**Matching a wanted band gap among crystals that contain nitrogen**

The question is which of 11 crystals that contain nitrogen has a band gap of 1.65 eV, within 0.10 eV. The band gap is calculated with PBE0@PBE in GPAW 26.7.0, for one candidate at a time. Before these calculations, the structures were relaxed with PBEsol.

The candidates and their known values of mean atomic mass are shown below.

```
candidate   structure  mean atomic mass (u)
Al2InN3         I-4m2                    35
Sn3N4           I-43d                    59
Al2GaIn3N6         Cm                    46
Al2GaN3         P-3m1                    28
Al2B3N5            C2                    16
Sr2ZnN2        I4/mmm                    54
Li4NCl           R-3m                    13
GaN         rock salt                    42
AlGaInN3         P3m1                    42
Ba2ZnN2        I4/mmm                    74
Ca2ZnN2        I4/mmm                    35
```

Earlier results for crystals that contain nitrogen show that those with a higher mean atomic mass mostly have a smaller band gap. This guides the choice.

The search begins with GaN, which gives 2.40 eV. The value is too high. So the search moves to a higher mean atomic mass. The next candidate is Sr2ZnN2 (54 u), which gives 2.42 eV. The result for Sr2ZnN2 goes the wrong way. The mean atomic mass is therefore not the only factor. The search continues. Since the value exceeds the target, a candidate with a higher mean atomic mass is chosen, namely Sn3N4 (59 u). The calculation yields 1.59 eV. That matches the target. No further crystal needs to be checked.